# Screening crystals that contain palladium for a desired maximum atomic spin moment

The aim is to identify which of 9 crystals that contain palladium has a maximum atomic spin moment of 2.983 μB, to within 0.100 μB. The maximum atomic spin moment is calculated with LDA in FLEUR, one candidate at a time. The calculations were performed on crystal structures that had first been relaxed with PBEsol.

The following table lists the density of states near the Fermi level of the candidates, taken from earlier calculations.

```
candidate   structure  DOS within 0.2 eV of the Fermi level (states/eV per atom)
FePd3            Pmmm                                                      0.859
MnFe3CoPd3      P-4m2                                                      0.866
Co3PdB2          Fmm2                                                      1.198
MnFePd3Pt3       P2/m                                                      0.841
MnFePdPt         P4mm                                                      0.865
NiPd        CsCl type                                                      1.740
NiPd            P-3m1                                                      2.007
CoCuPdPt         Pmmm                                                      1.469
Co5Pd             R32                                                      0.901
```

As earlier results for crystals that contain palladium show, those with a higher density of states near the Fermi level mostly have a smaller maximum atomic spin moment, and this relationship informs the order in which candidates are examined.

Starting with MnFePd3Pt3, the calculated maximum atomic spin moment is 3.621 μB.

To lower the result, a candidate with a higher density of states near the Fermi level is selected, namely Co5Pd (0.901 states/eV per atom). It yields 1.681 μB.

To raise the result, a candidate with a lower density of states near the Fermi level is selected, namely FePd3 (0.859 states/eV per atom). It yields 3.040 μB.

As this value is within the tolerance of the target, the search is concluded, and this crystal is the one sought.